I looked for the share of Sn replaced by Zr at which SnO2 (P4_2/nmc) has a mean nearest-neighbour distance of 2.000 Å, within 0.004 Å. The runs used rigid-ion Morse in LAMMPS. Keep in mind that the settings are limited to 0, 25, 50 and 75 %.

The starting point was 0 %, which gave 1.989 Å. The first run used a setting at one end of the range, and its value was too low. So only settings on one side are left. Next I tried 50 %. It gives 2.015 Å. From the last two runs, a linear estimate gives roughly 21 %. So I ran 25 %, the nearest setting. That gave 2.010 Å. 0 % and 25 % are neighbours among the settings. The target of 2.000 Å lies between their results, but neither is within the tolerance. The closest is 25 %, with 2.010 Å. A straight line between the two reaches the target at about 13 %.